This search fixes the pressure for which NaYGe2O6 (P4/mmm) reaches a volume per atom of 10.271 Å³, give or take 0.030 Å³. Calculations: PBEsol, GPAW. We can run the calculations only at 0, 4, 8 and 16 GPa.

We begin with 0 GPa, which yields 10.452 Å³.
The value so far is too high. Since pressure lowers the volume per atom, the next run moves to 4 GPa, which gives 10.253 Å³.
That lies close enough to 10.271 Å³, and the search ends after two runs.
An interpolation between the runs puts an exact 10.271 Å³ near 3.64 GPa.